The task is to set the strain along [001] under uniaxial stress so that the birefringence of CuPN2 (I-42d) is -0.0493, give or take 0.0020. We use PBEsol calculations in the unnamed code. The runs are limited to -3.6, -2.4, -1.2 and 0 %.

The first run is at 0 %. It gives -0.0342. The search started at one end of the range, and the result was too high. That leaves only the settings on one side. I chose -1.2 % for the next run. The result was -0.0448. We moved in the right direction but did not reach the target. So we continue to -2.4 %. The result is -0.0547. The settings -2.4 % and -1.2 % are neighbours. The target of -0.0493 lies between their results. Neither result is within the tolerance. The closest one is -1.2 %, with -0.0448. A straight line between the two results reaches the target at about -1.7 %.